Out of 9 crystals that contain aluminium, we wanted the one whose Young's modulus is 111 GPa, give or take 7 GPa. Each candidate was calculated in turn with r2SCAN+D3(BJ), using VASP.

Earlier calculations give the mean nearest-neighbour distance for every candidate, listed here:

```
candidate           mean nearest-neighbour distance (Å)
Al2TeSe (P3m1)                                   2.5443
AlGaIn2N4 (P-42m)                                1.9742
Al3BSb2As2 (Amm2)                                2.3684
InAlSb2 (P3m1)                                   2.7061
Al3InSb2As2 (Amm2)                               2.5505
Al4PN3 (P-43m)                                   1.9831
AlIn3N4 (P-43m)                                  2.0015
Al3InSe4 (Cm)                                    2.4552
AlGaIn2Sb4 (P3m1)                                2.7128
```

The choice is guided by earlier results for crystals that contain aluminium: in those, a larger mean nearest-neighbour distance mostly came with a lower Young's modulus.

For the first run I took Al3InSe4, and the result is 44 GPa.

Too low, so the next choice is a crystal whose mean nearest-neighbour distance is smaller. That is AlIn3N4, at 2.0015 Å, and it comes out at 178 GPa.

Too high, so the next choice is a crystal whose mean nearest-neighbour distance is larger. That is Al3BSb2As2, at 2.3684 Å, and it comes out at 111 GPa.

That is close enough to 111 GPa, so the search stops with this crystal.